The share of O replaced by N giving a lattice parameter b of 8.307 Å ± 0.010 Å for BaHf2PbO6 (Pmm2) is sought. Runs are made with PBEsol in VASP 6.6.1. The available settings are limited to 0, 4.17, 8.33 and 16.67 %.

The search begins at 16.67 %, which gives 8.521 Å.

Since the first run, at the outermost setting, came out too high, the search is confined to the settings on one side of it. The next run, at 4.17 %, gave 8.313 Å.

This is within the tolerance, and the search ends.